The question was which biaxial strain in the (001) plane brings the band gap of SiGeO4 (Cmmm) to 5.83 eV, give or take 0.02 eV. I answered it with G0W0@PBE runs in VASP. The structures were relaxed first, with PBEsol. These calculations used them as they were. Keep in mind that the settings are limited to -2.25, -1.5, -0.75 and 0 %.

The first run, at 0 %, gave 5.54 eV. The first run used a setting at one end of the range, and its value was too low. So only settings on one side are left. Next I tried -1.5 %. It gives 5.82 eV. This lies within the tolerance of the target. The search took two runs.